Our task is to find, among 11 crystals of the Cu3Au type, a crystal whose transverse speed of sound is 3.25 km/s, within 0.05 km/s. We use PBEsol in Quantum ESPRESSO 7.5 and calculate one candidate after another. The table below lists the mean nearest-neighbour distance for each candidate, taken from earlier calculations.

```
candidate  mean nearest-neighbour distance (Å)
Pt3Ir                                    2.752
LaPd3                                    2.938
YPd3                                     2.871
Ni3Ge                                    2.491
ScPd3                                    2.789
ZnAu3                                    2.841
Pt3Sn                                    2.830
FeNi3                                    2.466
TiZn3                                    2.721
ScRh3                                    2.738
TaRu3                                    2.724
```

Earlier results for crystals of the Cu3Au type show that those with a larger mean nearest-neighbour distance mostly have a lower transverse speed of sound. We use this to guide our choice.

We start with FeNi3. Its transverse speed of sound comes out as 3.49 km/s. That is too high, so next we try a crystal with a larger mean nearest-neighbour distance: TiZn3, whose mean nearest-neighbour distance is 2.721 Å. It gives 2.69 km/s. If we draw a straight line through the last two results, the target falls at a mean nearest-neighbour distance of about 2.543 Å. The closest remaining candidate is Ni3Ge (2.491 Å), which gives 3.25 km/s. We have found our crystal, so the search is finished.